The target is a band gap of 0.92 eV, within 0.02 eV, among 8 crystals of space group Pmc2_1 that contain nitrogen. We evaluate the candidates singly with LDA in GPAW. A relaxation with r2SCAN precedes these calculations and fixes the structures. The known mean atomic mass of all candidates appears in the table below.

```
candidate	mean atomic mass (u)
Ga2PN	46
Al2PN	25
B2PN	17
In2PN	69
AlGaPN	35
GaInAsN	68
AlBPN	21
AlTlPN	69
```

The choice follows a trend in earlier results for crystals of space group Pmc2_1 that contain nitrogen: a higher mean atomic mass usually comes with a smaller band gap.

Al2PN comes first and gives 0.52 eV. Too low. The next candidate, B2PN, has a lower mean atomic mass (17 u) and yields 0.93 eV. This crystal is the one the search looks for, so it ends here.